# Matching a target bulk modulus within crystals that contain carbon

Candidates from 14 crystals that contain carbon are calculated one by one with PET-OMat-S in UPET until one has a bulk modulus of 152.28 GPa within 7.00 GPa.

Values of formation energy for all candidates, taken from earlier calculations, are as follows.

```
candidate  structure  formation energy (eV/atom)
HfTi4C2N3        R3m                      -1.432
SiC5N8          R-3m                       0.949
Ta6CN2         P-31c                      -0.854
WMo2C3            Cm                      -0.201
Ta6AlSiC4      P-6m2                      -0.592
ZrHfAl3C4      P-6m2                      -0.534
Ta5WC2N4          Cm                      -0.823
Ti7CN6          R-3m                      -1.663
HfTaNbC3        I4mm                      -0.740
GaFe3C         Pm-3m                      -0.088
NbWC2         P4/mmm                      -0.120
Cr4GaTlC2      P-6m2                       0.015
Si3Pb2C5          Cm                       0.554
Ge7C5             R3                       0.539
```

Previous results for crystals that contain carbon link a higher formation energy mostly to a lower bulk modulus, and the choice is based on this.

1. The first candidate, Ta5WC2N4, gives 301.95 GPa.
2. Too high. The next candidate has a higher formation energy: Si3Pb2C5, at 0.554 eV/atom, gives 148.83 GPa.

This is within tolerance: Si3Pb2C5 gives 148.83 GPa, found in two runs.